The question here is at which strain along [100] under uniaxial stress the mean nearest-neighbour distance of MgZnCu (Imma) reaches 2.5846 Å, within 0.0007 Å. Calculations with LDA in Quantum ESPRESSO 7.5 are used to answer it. Only the settings 0, +1.2, +2.4 and +3.6 % were available for the runs.

With 0 % as the first setting, the result is 2.5884 Å. A value that is too high at an end of the range leaves just one direction to go. So the search moves to +1.2 %. This run gives 2.5850 Å. Since this result is close enough to the target of 2.5846 Å, the search ends.